Here I looked for the share of As replaced by Sb that gives AlInAsP (P3m1) a lattice parameter c of 7.01 Å, allowing a deviation of 0.02 Å. All runs used PET-OMat-S in UPET. Since the calculations can only be done at 0, 33.3, 66.7 and 100 %, the question really comes down to which of these settings gets closest.

I started at 0 %, which gives 6.79 Å. Starting at an extreme setting has a useful consequence here: the value was too low, so every remaining candidate lies on the same side. The next run used 33.3 % and returned 6.90 Å.

The last two points, joined by a straight line, hit the target at about 67 %. The nearest setting to that is 66.7 %, which comes out at 7.02 Å. That is close enough to 7.01 Å, so no further runs were needed.

Below are all the runs described above, listed in the order I made them.

```
share replaced (%)	c (Å)
0	6.79
33.3	6.90
66.7	7.02
```